**Finding the pressure for a target mean nearest-neighbour distance in Co5Ir (Amm2)**

We look for the pressure at which Co5Ir (Amm2) has a mean nearest-neighbour distance of 2.4570 Å. A deviation of up to 0.0020 Å is accepted. The calculations use SevenNet-0 in SevenNet. The available settings are limited to 0, 1.5, 3 and 6 GPa.

At 0 GPa, the first run gives 2.4772 Å.

The last value was too high. It is known that pressure usually brings the atoms closer together. We therefore try 3 GPa. With this setting the result is 2.4579 Å. The result falls inside the tolerance. The search is complete.